Using PBE in the unnamed plane-wave code, we calculate the density of candidates from a set of 12 crystals of space group I4/mmm, one at a time, until one lies within 0.300 g/cm³ of 12.356 g/cm³.

The table below lists the mean atomic mass of each candidate, which is already known.

| candidate | mean atomic mass (u) |
|---|---|
| Mg3CdS4 | 39 |
| Pd4Pt | 124 |
| CsNi2 | 83 |
| Ga3InP4 | 56 |
| Co2Si | 49 |
| MgCdS4 | 44 |
| InCd2 | 113 |
| Ca2Zr2N | 55 |
| Mg2Cd3O5 | 47 |
| Cd2HgO3 | 79 |
| Cs3Ge | 118 |
| BP3 | 26 |

Among crystals of space group I4/mmm, a higher mean atomic mass mostly goes with a higher density, according to earlier results. That helps us decide which candidate to try. The first candidate is Ga3InP4, and its density comes out as 5.088 g/cm³. We are below the target. The next crystal, Cs3Ge, has a higher mean atomic mass (118 u) and gives 3.837 g/cm³. The result for Cs3Ge breaks the rule of thumb, a reminder that the mean atomic mass is not the only factor. The search continues. Since the result is too low, the next candidate should have a higher mean atomic mass. We take Pd4Pt (124 u) and get 12.538 g/cm³. With this result, the crystal we were after has been found.